We search 14 films that contain fluorine for one with an electron affinity of 1.8 eV to within 0.2 eV, computing each candidate in turn with PBEsol in VASP. The table lists the band gap for every candidate, taken from previous calculations.

```
candidate         crystal structure                   film  band gap (eV)
Sr2Zn2AsPF2(100)                  –  8 Å, P at the surface          1.163
ZnCdF4(010)                    Cmmm                 14.0 Å          2.625
ZnSnF6(10-10)                   R-3                  7.6 Å          2.120
NaBF4(100)                     Cmcm                  6.8 Å          7.855
RbLiF2(001)                    C2/c                  3.9 Å          5.119
CsKSiF6(110)                  F-43m                 12.1 Å          6.695
NaBiF6(001)                   Fm-3m                  8.6 Å          3.063
LiAgF2(10-10)                  R-3m                  5.1 Å          1.257
BaZnF4(110)                  Cmc2_1                  4.0 Å          4.901
Cd2HgF6(100)                   Immm                  7.7 Å          2.061
K2MgH2F2(001)                I4/mmm                 19.9 Å          3.567
RbF(001)                  rock salt                 11.2 Å          5.002
Li2PtF6(001)               P4_2/mnm                 18.3 Å          2.320
NaTlF2(11-20)                  R-3m                  3.5 Å          4.159
```

Earlier results for films that contain fluorine show that a larger band gap mostly goes with a smaller electron affinity, which guides the choice of candidates. For Sr2Zn2AsPF2(100), the first candidate, the electron affinity comes out as 2.5 eV. Since the value lies above the target, we choose Cd2HgF6(100), a crystal with a larger band gap (2.061 eV). It returns 5.4 eV. The rule of thumb fails for Cd2HgF6(100), whose result moved away from the target. The band gap alone does not decide the outcome. To lower the result, the search moves to a larger band gap with RbF(001) (5.002 eV), which gives 0.7 eV. Drawing a straight line through the last two results suggests a band gap near 4.314 eV. The nearest remaining candidate is NaTlF2(11-20) (4.159 eV), giving 1.8 eV. No further candidates need to be examined, since this crystal meets the tolerance.